## Search for the biaxial strain in the (0001) plane that gives Al2SbAs (R3m) the wanted density

Calculations with LDA (VASP 6.6.1) were used to establish which biaxial strain in the (0001) plane brings the density of Al2SbAs (R3m) to 3.98 g/cm³, with a tolerance of 0.01 g/cm³. At -1.5, -0.75, 0, +0.75 and +1.5 %, and at no other setting, runs could be performed.

Starting at −1.5 %, the calculation yields 4.16 g/cm³. The value obtained so far is too high. Since stretching a crystal usually lowers its density, the next run uses 0 %, which gives 4.07 g/cm³. A straight line through the last two runs reaches the target at about +1.50 %. The nearest available setting is +1.5 %, which gives 3.98 g/cm³. That is close enough to 3.98 g/cm³, and the search concludes after three runs.